Among 9 crystals of space group R3m, one with a transverse speed of sound of 1.48 km/s, within 0.05 km/s, is sought. Calculations use PET-OMat-S in UPET, for one candidate at a time.

For each candidate, the volume per atom is known from earlier work. The table collects these results.

```
candidate     volume per atom (Å³)
AlIn4Sb2P3                   28.98
Cu4Se3C4SN4                  19.47
AlIn3SbAs3                   29.70
Ni2PdRu2Si10                 14.68
Ag4Bi4Se7S                   24.92
Mg2Cd2TeSe3                  30.13
MgMnTe2                      33.33
Al2CoCu                      13.35
Zr2Ti2CN3                    11.10
```

Earlier work on crystals of space group R3m shows a trend. A larger volume per atom mostly comes with a lower transverse speed of sound. The next candidate is chosen with this in mind.

1. First comes Cu4Se3C4SN4. Its result is 2.23 km/s.
2. This is too high. So a crystal with a larger volume per atom is next: Ag4Bi4Se7S, with a volume per atom of 24.92 Å³. It gives 1.48 km/s.

The crystal matches the target within the tolerance. The search ends.